Among 12 crystals that contain molybdenum, I searched for the one whose density is 6.1 g/cm³, with a tolerance of 0.2 g/cm³. I calculated the density for each candidate in turn using optB88-vdW in SIESTA 5.4.2.

The candidates and their known mean atomic mass are given in the following table.

| candidate | structure | mean atomic mass (u) |
|---|---|---|
| WMo3S8 | P-6m2 | 60.68 |
| Al3Mo | I4/mmm | 44.22 |
| ZrMoP2 | Imm2 | 62.28 |
| TaNbMoP3 | Amm2 | 77.12 |
| TaReMoP3 | Amm2 | 92.67 |
| WMoO4 | P-6m2 | 57.30 |
| TiMoPb2O6 | Fm-3m | 65.42 |
| NbMo | CsCl type | 94.43 |
| MoSi2 | I4/mmm | 50.71 |
| Ni3Pt2MoSi6 | P4mm | 69.22 |
| MoN | P6_3mc | 54.98 |
| NbMoO5 | I4mm | 38.41 |

Since earlier results for crystals that contain molybdenum show that a higher mean atomic mass mostly means a higher density, I used the mean atomic mass to decide where to look next. I began the search with TaReMoP3 and obtained 10.2 g/cm³. This was too high, so I chose a crystal with a lower mean atomic mass next: WMoO4, whose mean atomic mass is 57.30 u. It gave 8.3 g/cm³. Since the result was above the target, I moved to a lower mean atomic mass and tried NbMoO5 (38.41 u), which gave 3.4 g/cm³. A straight line through the last two results puts the target at a mean atomic mass of about 48.82 u. Of the candidates left, MoSi2 (50.71 u) comes nearest, and it gave 6.0 g/cm³. So this is the crystal I was searching for, and I stopped at this point.